The question is which pressure brings the lattice parameter a of ZnHgSe2 (P3m1) to 4.184 Å, within 0.006 Å. Calculations with PET-OMat-S in UPET answer it. Runs are possible only at 0, 1.5, 3 and 4.5 GPa.

Starting at 3 GPa yields 4.144 Å.

So far the result is too low. Since pressure usually shortens the lattice parameters, the next setting is 0 GPa. It gave 4.232 Å.

Fitting a straight line to the last two points puts the target at about 1.6 GPa. The run at 1.5 GPa, the nearest option, gives 4.185 Å.

The search is done. The setting 1.5 GPa gives 4.185 Å, which meets the target.